# Ir (fcc): setting the volume per atom by pressure

We want to know at what pressure the volume per atom of Ir (fcc) comes to 14.351 Å³, give or take 0.009 Å³. To find out, we run PBE in VASP 6.6.1. You can pick from 0, 1.5, 3 and 4.5 GPa, and no other settings are possible for the runs.

At 0 GPa, our first calculation gives 14.529 Å³. It helps to remember that pressure lowers the volume per atom. Our value is too high, so 1.5 GPa is the next setting on the right side, and it gives 14.467 Å³. Drawing a straight line through the last two results, the target lies near 4.3 GPa. The nearest available setting, 4.5 GPa, gives 14.348 Å³. That falls within the tolerance, so the search is finished.